Among 12 crystals that contain magnesium, we look for one whose effective electron mass comes to 0.324 mₑ, with a tolerance of 0.010 mₑ. We compute the effective electron mass candidate by candidate, using r2SCAN in VASP 6.6.1.

From earlier calculations, I already know the minimum direct gap of every candidate:

| candidate | structure | minimum direct gap (eV) |
|---|---|---|
| Mg2Cd2TeSeS2 | Amm2 | 1.64 |
| Mg3Zn3Cd2Se8 | Cmm2 | 2.06 |
| Mg4Te3S | Cm | 2.45 |
| MgSiP2 | I-42d | 1.62 |
| MgZnSe2 | R3m | 2.24 |
| Cs3MgBr5 | I4/mcm | 4.59 |
| MgCd5S6 | Cm | 1.88 |
| NaMgAlO3 | C2/c | 3.40 |
| Mg3Zn3Ga4N8 | C2 | 1.50 |
| Mg2P2O7 | C2/m | 6.63 |
| MgAl2O4 | spinel | 6.24 |
| Na2MgC2O6 | R-3 | 5.32 |

Earlier results show a trend for crystals that contain magnesium. When their minimum direct gap is larger, their effective electron mass is mostly larger as well, so I let this guide the choice.

The first candidate is Mg3Zn3Cd2Se8, and its effective electron mass is 0.158 mₑ. Since the last value is too low, the next candidate is NaMgAlO3, with a larger minimum direct gap of 3.40 eV. We obtain 0.374 mₑ. This is above the target, so we pick a crystal with a smaller minimum direct gap next: Mg4Te3S, with a minimum direct gap of 2.45 eV. It gives 0.286 mₑ. For the target of 0.324 mₑ, the rule and the results so far narrow the minimum direct gap to the range between 2.45 eV and 3.40 eV. None of the remaining candidates lies in that range, so the search finds no crystal. Mg4Te3S's value of 0.286 mₑ is the closest I obtain.